At which biaxial strain in the (0001) plane does the minimum direct gap of ScZnInO4 (R3m) reach 1.82 eV? We allow a tolerance of 0.01 eV and find the answer with WC calculations in SIESTA. We cannot choose any setting we like here. The only ones we can run are -2, -1, 0, +1 and +2 %.

We begin at −2 %. This first run gives 1.90 eV.

A value that is too high at an extreme setting narrows the search a good deal: only the settings on one side are left. Following this, we move on to −1 %. The calculation gives 1.89 eV.

That step helped, but the target is still ahead. We continue in the same direction to 0 %, which gives 1.83 eV.

That result lies within the tolerance, and we can stop here. The search took three runs.